This brief looks for the pressure at which Ge3C2 (Imm2) has a density of 5.4 g/cm³, to within 0.1 g/cm³. The calculations use GFN1-xTB and are run with tblite 0.8.0. For reference, the available settings are 0, 4, 8 and 16 GPa, and no others.

We begin at 16 GPa, which gives 6.2 g/cm³. The value so far is too high. Since pressure raises the density, the next run moves to 8 GPa, which gives 5.9 g/cm³. Continuing in the same direction, the next run is at 4 GPa, with a result of 5.7 g/cm³. A linear estimate from the last two runs puts the target near -2.0 GPa. The closest setting that can be used is 0 GPa, and it gives 5.4 g/cm³. The result meets the target within the tolerance, which ends the search after four runs.

The following table gathers these runs in the sequence in which they were performed.

```
pressure (GPa)  density (g/cm³)
16                          6.2
8                           5.9
4                           5.7
0                           5.4
```